Point defects in crystals that contain aluminium screened for a target maximum gap near the Fermi level

The goal is a maximum gap near the Fermi level of 0.34 eV, within 0.02 eV, and the candidates are 9 point defects in crystals that contain aluminium. Calculations with PBE in GPAW 26.7.0 are done for one candidate at a time.

The following table gives the change in volume per atom of the candidates, based on earlier calculations.

| candidate | crystal structure | defect | change in volume (%) |
|---|---|---|---|
| AlInSbAs | R3m | Mg-doped, cell of 28 atoms | -0.8 |
| AlGaBAs3 | C222_1 | Si-doped, cell of 24 atoms | 4.6 |
| GaAlAs2 | R3m | S-doped, cell of 28 atoms | 0.1 |
| Al4Ga3As7 | R3m | Zn-doped, cell of 42 atoms | -0.2 |
| AlInCu2S4 | I-4 | Co-doped, cell of 32 atoms | -0.1 |
| AlGa4As5 | R3m | Zn-doped, cell of 30 atoms | -0.3 |
| Al2Ga3As5 | Imm2 | Si-doped, cell of 30 atoms | 0.5 |
| BaAlSiH | P3m1 | Ti-doped, +0.5% biaxial strain in the (0001) plane, cell of 36 atoms | 0.3 |
| AlIn4P5 | R3m | As-doped, cell of 30 atoms | 0.7 |

Earlier results for point defects in crystals that contain aluminium show that those with a larger change in volume per atom mostly have a larger maximum gap near the Fermi level. This guides the choice of candidates. A first calculation for Si-doped Al2Ga3As5 gives a maximum gap near the Fermi level of 0.62 eV. This is too high, so the next candidate has a smaller change in volume per atom: Zn-doped AlGa4As5, whose change in volume per atom is -0.3 %. It gives 0.33 eV. This is the crystal the search was looking for.